Which biaxial strain in the (001) plane gives HfTiO4 (Pmmm) a mean nearest-neighbour distance of 1.9962 Å, to a tolerance of 0.0020 Å? Runs with PBEsol in Quantum ESPRESSO 7.5 settle the question. The available runs are limited to the settings -2, -1, 0, +1 and +2 %.

The first calculation, at +1 %, yields 2.0086 Å.

The search has so far produced a value that is too high. Because stretching a crystal usually moves its atoms apart, it proceeds to 0 %, where the result is 1.9968 Å.

This falls within the tolerance of the target, so the search ends.